## Choosing the biaxial strain in the (0001) plane at which SrGaSiH (P3m1) attains a required Young's modulus

At which biaxial strain in the (0001) plane does the Young's modulus of SrGaSiH (P3m1) reach 114.0 GPa, to within 0.7 GPa? Calculations with PBEsol in Quantum ESPRESSO 7.5 are used to find out. Runs are possible at -2, -1, 0, +1 and +2 % and at no other settings.

Starting at 0 %, we obtain 106.9 GPa. The result falls short of the target, but it does not tell us which way to go. A second run at +2 % gives 99.2 GPa.

Drawing a straight line through the last two results, we expect the target at about -1.8 %. The nearest setting we can use is -2 %. It gives 113.6 GPa. The result falls within the tolerance, so no further runs are needed. In all, three runs were made.